# Locating a crystal of a given maximum zone-centre phonon frequency without LO shift among crystals that contain zinc

The study searches 15 crystals that contain zinc for one with a maximum zone-centre phonon frequency without LO shift of 221.24 cm⁻¹, within 20.00 cm⁻¹. We compute the maximum zone-centre phonon frequency without LO shift for one candidate after another, using PBE in the unnamed plane-wave code.

The known mean atomic mass of all candidates appears in the table below.

```
candidate	structure	mean atomic mass (u)
ZnBe3O4	Amm2	19.6
NbZn2	cubic Laves	74.6
Mg2Zn3Te3Se2	R3m	78.5
ZnPb2TeSe2	Immm	127.6
Li2Nb2ZnO7	I4/mmm	31.4
ZnIn2O4	spinel	51.3
Mg2ZnAg	Heusler	55.5
Zn4AlInO7	P6_3/mmc	39.6
Zn3Cd3TeSe3S2	P31m	80.2
Ba2ZnMoO6	Fm-3m	53.2
Zn2RhRu	Heusler	83.7
ZrZnSeC	P3m1	61.9
ZnAl	R-3m	46.2
MgZn3Se4	R-3m	67.0
ZnS	zinc blende	48.7
```

Earlier work on crystals that contain zinc shows the maximum zone-centre phonon frequency without LO shift mostly falling as the mean atomic mass rises, so candidates with a higher mean atomic mass are expected to have a lower maximum zone-centre phonon frequency without LO shift.

ZnBe3O4 comes first and gives 885.09 cm⁻¹. The result exceeds the target. We therefore pick Zn2RhRu, whose mean atomic mass is higher at 83.7 u, and obtain 223.80 cm⁻¹. This crystal is the one the search looks for, so it ends here.